The task is to find the biaxial strain in the (0001) plane at which the density of TiMoN2 (P-6) reaches 6.817 g/cm³, within 0.020 g/cm³. Calculations with PBEsol in VASP answer this. Calculations are available only at 0, +1.5, +3 and +4.5 %.

The starting point is +3 %. There the value is 6.655 g/cm³.

A result that is too low calls for a change of setting. The change is chosen because stretching a crystal usually lowers its density. +1.5 % is taken next. It yields 6.818 g/cm³.

The target of 6.817 g/cm³ is reached within the tolerance. The search ends after two runs.

The runs interpolate to about +1.51 % for a value of exactly 6.817 g/cm³.